Calculations with PBE in VASP were used to determine at which biaxial strain in the (10-10) plane the density of Hf4TiCN4 (R3m) comes to 12.506 g/cm³, within 0.040 g/cm³. Runs are available at -4.5, -3, -1.5 and 0 % and at no other settings, which means the setting in question can only be one of these.

At 0 %, the first value obtained is 12.040 g/cm³. It is known that stretching a crystal usually lowers its density. With the current value too low, this pointed the search toward -3 %, and the run there gave 12.522 g/cm³. The result is within the tolerance of the target, which concludes the search. Between the runs, a value of exactly 12.506 g/cm³ would correspond to about -2.90 %.